Finding a crystal with a chosen effective hole mass among crystals that contain indium

The question is which of 13 crystals that contain indium has an effective hole mass of 0.48 mₑ, to within 0.06 mₑ. To answer it, we calculate the effective hole mass candidate by candidate, using PBEsol in the unnamed plane-wave code. Before we start, it helps to look at the band gap of each candidate. These values come from earlier calculations:

| candidate | band gap (eV) |
|---|---|
| In7AsP6 (Cm) | 0.400 |
| AlIn3P4 (P-43m) | 1.194 |
| Al2GaIn3N6 (Cm) | 0.645 |
| Mg2InCuS4 (I-42m) | 1.116 |
| AlGaInAs2P (Cc) | 0.899 |
| ScZn2Al2InO8 (C2/m) | 2.718 |
| Zn3In3As2PTe3 (Cm) | 0.324 |
| YGa2InO6 (P-3m1) | 1.911 |
| Al2In3SbP4 (Cm) | 0.760 |
| Ga4In2As3P3 (P1) | 0.580 |
| Sc3AlIn2N6 (P31m) | 1.637 |
| GaInP2 (Cm) | 0.490 |
| Al2In3P5 (Imm2) | 1.418 |

To choose well, we use what earlier results show for crystals that contain indium, namely that a larger band gap mostly comes with a larger effective hole mass.

1. Our first candidate, AlIn3P4, gives 0.22 mₑ.
2. To bring the value up, we go to a crystal with a larger band gap: Al2In3P5, at 1.418 eV. This gives 0.23 mₑ.
3. We are below the target, which points to a larger band gap. The next candidate is Sc3AlIn2N6, with a band gap of 1.637 eV, and it gives 1.45 mₑ.

Here the search comes to an end without a hit. To see why, look at the range: based on what we have computed and the rule behind the search, the band gap should sit between 1.418 eV and 1.637 eV. Every candidate still left lies outside it. Of the crystals we did compute, Al2In3P5 came closest, with 0.23 mₑ.